Search of crystals of space group Pm that contain tin for a wanted density of states near the Fermi level

Among 10 crystals of space group Pm that contain tin, one with a density of states near the Fermi level of 0.60 states/eV per atom, within 0.01 states/eV per atom, was to be found. Candidates were calculated one at a time with PBEsol in GPAW 26.7.0.

Listed below is the volume per atom of each candidate, taken from earlier calculations.

```
candidate    volume per atom (Å³)
Ni3Cu2AuSn2                 13.89
Si3Ge2SnC2                  15.52
InAg7AuSn                   18.16
Zn3Pt3Sn2                   16.83
Cu2Ag3AuSn2                 16.98
GeSn6C                      27.57
Si2Sn3C3                    16.86
CoNi2Cu3Sn2                 12.97
NiCuAg4Sn2                  16.49
Ni3Ag3Sn2                   15.27
```

Earlier results for crystals of space group Pm that contain tin show that those with a larger volume per atom mostly have a lower density of states near the Fermi level, and this was used to guide the choice of candidates.

The first calculation was done for Cu2Ag3AuSn2 and gave a density of states near the Fermi level of 0.27 states/eV per atom. To bring the result up, CoNi2Cu3Sn2 was taken next, as its volume per atom of 12.97 Å³ is smaller. It gave 0.60 states/eV per atom. This crystal is therefore the one that was looked for, and the search was ended there.